Find which of 10 crystals that contain tungsten has a mean nearest-neighbour distance within 0.0300 Å of 2.7185 Å. Each candidate is calculated in turn, using WC in GPAW.

Each candidate's mean atomic mass is already available and is listed here.

| candidate | structure | mean atomic mass (u) |
|---|---|---|
| WB2 | P6/mmm | 68.49 |
| Ti2NiW | P4/mmm | 84.57 |
| Ti2CuW | P4/mmm | 85.78 |
| Ca2CoWO6 | Fm-3m | 41.89 |
| Ti2InW | P4/mmm | 98.60 |
| TiRh2W | P4/mmm | 109.38 |
| TaWMo2C4 | P-6m2 | 75.59 |
| HfWB | P3m1 | 124.38 |
| TiTaWMo | Cmm2 | 127.15 |
| WMoSi3Ge | Amm2 | 72.78 |

We are guided by earlier results for crystals that contain tungsten: where the mean atomic mass is higher, the mean nearest-neighbour distance is mostly larger as well.

1. The first candidate is TaWMo2C4. Its mean nearest-neighbour distance comes out at 2.0813 Å.
2. Too low, so TiTaWMo is tried next, with its higher mean atomic mass of 127.15 u. Result: 2.7055 Å.

This is the crystal we were looking for, so the search ends here.